The question is which biaxial strain in the (0001) plane gives CaMgC2O6 (R-3) a minimum direct gap of 7.625 eV, with a tolerance of 0.005 eV. Runs with HSE06@PBE in GPAW 26.7.0 settle it. The crystal structures used here come from an earlier relaxation with PBEsol. The setting must come from the list -3.6, -2.4, -1.2 and 0 %, as these are the only values at which a run is possible.

A first calculation at 0 % returns 7.728 eV. With the first run at the outermost setting and its value too high, all remaining settings lie on a single side. The calculation therefore continues with -1.2 %, which yields 7.702 eV.

The direction is correct, yet the step falls short. The next run, at -2.4 %, lies further on and yields 7.668 eV. A straight line through the two latest runs meets the target near -3.9 %. The closest setting on offer is -3.6 %. It returns 7.622 eV. After four runs, the setting -3.6 % yields 7.622 eV and so meets the target.